We are looking for a crystal among 8 crystals that contain bismuth whose minimum direct gap is 0.32 eV, give or take 0.05 eV. Each candidate is calculated separately with PBEsol in VASP.

For each candidate, the formation energy is known from previous calculations:

| candidate | structure | formation energy (eV/atom) |
|---|---|---|
| Ge2Bi2Te5 | Cm | -0.10 |
| TaPb2BiO6 | Fm-3m | -1.69 |
| Ba2Bi2Se3O2 | C2/m | -1.54 |
| CsBiTe2 | R-3m | -0.61 |
| CaMg2Bi2 | P-3m1 | -0.57 |
| LaPb2BiO6 | R-3 | -1.68 |
| Rb2TlBiCl6 | Fm-3m | -1.40 |
| AgBiF4 | Pmn2_1 | -1.92 |

The choice is guided by what earlier results show for crystals that contain bismuth: where the formation energy is higher, the minimum direct gap is mostly smaller.

Our first candidate, AgBiF4, gives a minimum direct gap of 2.12 eV.

We are above the target. The next crystal, Ge2Bi2Te5, has a higher formation energy (-0.10 eV/atom) and gives 0.33 eV.

This is the one we were looking for, found after two runs.